## Finding the strain along [100] under uniaxial stress that gives CdGe2SnO7 (C2) a chosen effective hole mass

We want the strain along [100] under uniaxial stress at which CdGe2SnO7 (C2) has an effective hole mass of 2.51 mₑ, give or take 0.01 mₑ, and find it with LAK in VASP. The crystal structures were relaxed beforehand with r2SCAN. Any answer must be taken from the settings that can actually be run, which are -2, -1, 0, +1 and +2 %.

We start at 0 %, which gives 2.39 mₑ.

That is too low, and a single run does not show which way to go, so a second run is made at +2 %. It gives 2.51 mₑ.

This meets the target of 2.51 mₑ within the tolerance, so no further runs are needed.